Among 9 crystals of space group P4/nmm, I looked for one with an effective electron mass of 0.583 mₑ, within 0.010 mₑ, calculating the effective electron mass with PBE in the unnamed plane-wave code for one candidate at a time. From earlier calculations, the minimum direct gap of every candidate is already known. The values are as follows.

| candidate | minimum direct gap (eV) |
|---|---|
| NaLaSO | 3.1 |
| YInN2 | 0.8 |
| CaCdPF | 1.1 |
| CaClF | 5.7 |
| BiHS | 1.4 |
| BaIF | 4.1 |
| ScInN2 | 0.6 |
| BaClF | 5.4 |
| LuHS | 0.4 |

For crystals of space group P4/nmm, earlier results indicate that the effective electron mass is mostly larger where the minimum direct gap is larger. The choice of candidates followed this.

I began with YInN2, whose effective electron mass came out as 0.286 mₑ. The result being too low, the next candidate was BaIF, which has a larger minimum direct gap (4.1 eV). It gave 0.520 mₑ. The last two results, taken on a straight line, point to a minimum direct gap of about 5.0 eV. With 5.4 eV, BaClF comes nearest of the remaining candidates, and its result was 0.583 mₑ. This crystal is therefore the one sought, found after three runs.